The question is at which biaxial strain in the (001) plane the density of Sc2Al3Mo4C3 (Cmcm) reaches 5.851 g/cm³, within 0.010 g/cm³. Calculations with PBE in GPAW 26.7.0 answer it. The only settings that can be computed are -1.6, -0.8, 0, +0.8 and +1.6 %.

The first setting tried is 0 %. The calculation gives 5.724 g/cm³. At this point the value is too low. The relevant fact is that stretching a crystal usually lowers its density. This points to −0.8 % as the next setting. The run gives 5.784 g/cm³. A straight line through the last two runs reaches the target at about −1.69 %. The nearest available setting is −1.6 %. It gives 5.847 g/cm³. The result lies within the tolerance. The search took three runs in total.